The objective was a Debye temperature of 384.41 K, within 8.00 K, from one of 11 crystals of space group P6_3/mmc. Candidates were calculated one after another in the unnamed plane-wave code with HSE06. Earlier calculations had given the following values of volume per atom for the candidates.

| candidate | volume per atom (Å³) |
|---|---|
| SrIrAs | 23.2 |
| LaZnSi | 22.6 |
| MgWN2 | 9.6 |
| Nb2Al3Ni | 14.7 |
| LuTaN2 | 11.5 |
| ZnWN2 | 9.8 |
| Nb2Al3Pt | 15.5 |
| Ta2Al3Pt | 15.4 |
| Ti2In | 18.3 |
| Al3Rh | 15.1 |
| CdWN2 | 11.1 |

The choice was guided by earlier results for crystals of space group P6_3/mmc, among which a larger volume per atom mostly went with a lower Debye temperature. A first calculation for Ti2In returned 402.04 K. With the result too high, the search moved to a larger volume per atom: LaZnSi (22.6 Å³), which gave 384.63 K. This crystal fulfilled the target, 384.41 K, and the search ended after two runs.